We searched for the strain along [010] under uniaxial stress that gave CaGe2O5 (P-1) a minimum direct gap of 2.406 eV, within 0.002 eV. The calculations used revPBE+D3(BJ) in CP2K. We did not relax the structures here. That had been done earlier with PBE. The answer had to come from runs at -1.5, 0, +1.5 and +3 %. Those were the only settings allowed.

A first run at 0 % came out at 2.402 eV. That was too low. One run did not show which way to go, so we tried +1.5 %. It gave 2.367 eV. We had gone the wrong way. We turned back and ran at -1.5 %. It gave 2.406 eV. That met the tolerance. The search was over after three runs.